Goal: an elastic constant C11 of 136.4 GPa ± 8.0 GPa among 13 crystals of space group P6_3/mmc. Candidates are calculated one by one (SevenNet-0, SevenNet).

The table lists the volume per atom of every candidate, as known from earlier calculations.

```
candidate  volume per atom (Å³)
InTlS2                   24.787
Sc2Zn2O5                 12.653
CaAgAs                   22.625
Zr2SnC                   18.274
LaCuO2                   18.298
Na2Te                    28.305
Zn2Al2O5                 10.576
MnNi2Sb                  14.741
MnHI                     25.706
Al                       16.456
Mg4ScAlO7                11.623
MoB2                      9.248
Mo3Sn                    17.158
```

For crystals of space group P6_3/mmc, earlier results link a larger volume per atom mostly to a lower elastic constant C11. The next candidate is picked accordingly.

For Mo3Sn, tried first, the elastic constant C11 comes out at 222.3 GPa. Above the target, so a larger volume per atom is needed: InTlS2, at 24.787 Å³, gives 65.6 GPa. A linear estimate places the target near a volume per atom of 21.340 Å³. Of the remaining candidates, CaAgAs (22.625 Å³) is closest and yields 105.6 GPa. The result is too low. LaCuO2, with the smaller volume per atom of 18.298 Å³, follows and gives 139.3 GPa. So this crystal is the one sought.